### VB2 (P6/mmm): finding the strain along [1-100] under uniaxial stress that gives a chosen maximum zone-centre phonon frequency without LO shift

The aim here is to find the strain along [1-100] under uniaxial stress that gives VB2 (P6/mmm) a maximum zone-centre phonon frequency without LO shift of 935.18 cm⁻¹, within 2.00 cm⁻¹. I ran the calculations with PBEsol in CP2K 2026.2. The settings are limited to -1.6, -0.8, 0, +0.8 and +1.6 %, so any run has to use one of them.

I began with a run at 0 % and got 940.44 cm⁻¹. The value is too high, and one run alone does not show the direction. A second run at -1.6 % gave 978.33 cm⁻¹. This took the value further from the target. I went the other way, to +1.6 %, and got 929.39 cm⁻¹. Since the target falls between the runs at 0 % and +1.6 %, I chose +0.8 %, between the two. It gave 934.98 cm⁻¹. The value of 934.98 cm⁻¹ at +0.8 % is close enough to 935.18 cm⁻¹. In total I needed four runs. Interpolating between the runs, I estimate that exactly 935.18 cm⁻¹ would be reached at about +0.771 %.